Question: at which share of Sr replaced by Ca does the product of resistivity and mean free path of SrHg (CsCl type) reach 10.5 ×10⁻¹⁶ Ω m², within 0.2 ×10⁻¹⁶ Ω m²? Calculations with PBEsol in VASP 6.6.1 answer it. Runs are available only at 0, 33.3, 66.7 and 100 %.

At 33.3 %, the first run gives 14.3 ×10⁻¹⁶ Ω m².
That is too high. One run does not show which way to go. A second run is made at 0 %. It gives 14.7 ×10⁻¹⁶ Ω m².
That step went the wrong way. The next run is at 100 % instead. It gives 10.6 ×10⁻¹⁶ Ω m².
This meets the target of 10.5 ×10⁻¹⁶ Ω m². No further runs.